The aim is to identify, from 10 films with (010) faces, a crystal whose electron affinity equals 4.24 eV with a tolerance of 0.10 eV. Candidates are calculated one after another with r2SCAN+D3(BJ) in the unnamed plane-wave code. The calculations employ structures relaxed in advance with PBEsol.

The band gap of each candidate, known from earlier calculations, is listed below.

| candidate | crystal structure | film | band gap (eV) |
|---|---|---|---|
| Sc3AlN4(010) | C2/m | 6.2 Å | 1.38 |
| AlGaIn2As3P(010) | Cm | 10.3 Å | 1.17 |
| MgZnCdO3(010) | Cm | 5.0 Å | 1.91 |
| CdSbS2Br(010) | C2/m | 3.9 Å | 2.86 |
| RbTlTe(010) | Pnma | 10.2 Å | 1.60 |
| NbVO4(010) | P2_1/c | 4.7 Å | 0.59 |
| GeSn2N4(010) | P2_1/m | 6.6 Å | 0.70 |
| GaInN2(010) | Cm | 8.4 Å | 1.09 |
| AlGa2In3As3P3(010) | Cm | 12.2 Å | 1.29 |
| CaZrS3(010) | Pnma | 5.5 Å | 2.05 |

The choice of candidates is guided by the observation, from earlier results for films with (010) faces, that a larger band gap tends to coincide with a smaller electron affinity. For the first candidate, NbVO4(010), the calculated electron affinity is 4.87 eV. The result is above the target, so AlGaIn2As3P(010), with a larger band gap of 1.17 eV, is calculated next and gives 4.17 eV. As this matches the target within the tolerance, the crystal sought has been found and the search terminates.